Tuning the uniaxial stress of Ti3Ga (P6_3/mmc) by strain along [11-20] under uniaxial stress

For Ti3Ga (P6_3/mmc), the uniaxial stress depends on the strain along [11-20] under uniaxial stress. Using PBEsol in the unnamed plane-wave code, we search for the strain along [11-20] under uniaxial stress that gives -2.205 GPa, within 0.200 GPa. Consider only -1.5, -0.75, +0.75 and +1.5 %, since runs at any other setting are not possible here.

We begin at +1.5 % and obtain 1.798 GPa. With the value too high, the next setting is chosen on the side indicated by the fact that more stretching needs more tensile stress. This is +0.75 %, and the result is 0.784 GPa. A straight line through the last two runs reaches the target at about -1.46 %. The nearest available setting is -1.5 %, which gives -2.084 GPa. The tolerance is satisfied, and the search is complete.